Here we search for the biaxial strain in the (001) plane that brings the volume per atom of Ge4Te2SeS (Pm) to 24.2 Å³ within 0.1 Å³, using rev-vdW-DF2 in Quantum ESPRESSO 7.5. We can only run the calculation at the following settings: -2.4, -1.6, -0.8 and 0 %.

We begin with 0 %, which gives 25.2 Å³. At this point the value is too high. Recall that stretching a crystal usually gives it more volume. Following this, we move to -0.8 %, which gives 24.9 Å³. Fitting a straight line through the last two results gives about -2.67 %. The next run is at -2.4 %, as close as we can get, and it gives 24.2 Å³. This matches the target of 24.2 Å³ within the tolerance, so the search stops after three runs.

All the runs above appear in the table below, in the order in which they were performed.

<table>
<tr><th>strain (%)</th><th>volume per atom (Å³)</th></tr>
<tr><td>0</td><td>25.2</td></tr>
<tr><td>-0.8</td><td>24.9</td></tr>
<tr><td>-2.4</td><td>24.2</td></tr>
</table>